## Finding the pressure that gives Ag2Ge2O3 (R-3m) a target lattice parameter a

Which pressure brings the lattice parameter a of Ag2Ge2O3 (R-3m) to 5.505 Å, within 0.007 Å? The answer is sought with PBEsol in GPAW 26.7.0. Calculations are available only at the following settings: 0, 1.5, 3, 4.5 and 6 GPa.

The first run, at 0 GPa, gives 5.605 Å. The value so far is too high. Since pressure usually shortens the lattice parameters, the next run moves to 3 GPa, which gives 5.536 Å. A straight line through the last two runs reaches the target at about 4.3 GPa. The nearest available setting is 4.5 GPa, which gives 5.505 Å. The search is complete, since the result now meets the target of 5.505 Å within the tolerance. It used three runs.